**Finding a crystal with the required band gap among crystals of space group Cm**

Problem: which of the 11 crystals of space group Cm has a band gap of 1.368 eV, to within 0.060 eV? The band gap is calculated with r2SCAN in VASP 6.6.1, one candidate at a time. Structural relaxation had been carried out beforehand with PBEsol.

Each candidate's mean atomic mass is already available and is listed here.

<table>
<tr><th>candidate</th><th>mean atomic mass (u)</th></tr>
<tr><td>AlIn2AsP2</td><td>66</td></tr>
<tr><td>Al6SbAsP4</td><td>40</td></tr>
<tr><td>Al4Ru3</td><td>59</td></tr>
<tr><td>Ga2In4SbAs2P3</td><td>80</td></tr>
<tr><td>AlGa2In3N6</td><td>50</td></tr>
<tr><td>ZnPbS2</td><td>84</td></tr>
<tr><td>MgZnCd2O4</td><td>47</td></tr>
<tr><td>Ni3Sn2Bi2</td><td>119</td></tr>
<tr><td>AlGa4Sb5</td><td>91</td></tr>
<tr><td>Al4Ga2Sb3As3</td><td>70</td></tr>
<tr><td>Al2GaN3</td><td>28</td></tr>
</table>

Among crystals of space group Cm, a higher mean atomic mass has mostly gone with a smaller band gap in earlier results, and we use this to choose.

The calculation for Al2GaN3, taken first, gives 3.878 eV. Above target, so the next candidate has a higher mean atomic mass. This is ZnPbS2, at 84 u, giving 1.348 eV. This is the crystal we were looking for, so the search ends here.